The aim is to find the biaxial strain in the (0001) plane at which the mean nearest-neighbour distance of Al4Se3S (P3m1) reaches 2.4339 Å, within 0.0010 Å. This is determined by calculations with r2SCAN+D3(BJ) in VASP. The set of admissible settings is restricted to 0, +0.8, +1.6 and +2.4 %.

At 0 %, the starting point, the calculation returns 2.4072 Å.

The present value is too low. As stretching a crystal usually moves its atoms apart, the appropriate next setting is +0.8 %. The calculation at this setting gives 2.4158 Å.

From the last two points, a linear estimate puts the target at roughly +2.48 %. Using +2.4 %, the nearest available setting, the calculation gives 2.4334 Å.

The deviation from 2.4339 Å is within the tolerance. The search is therefore complete after three runs.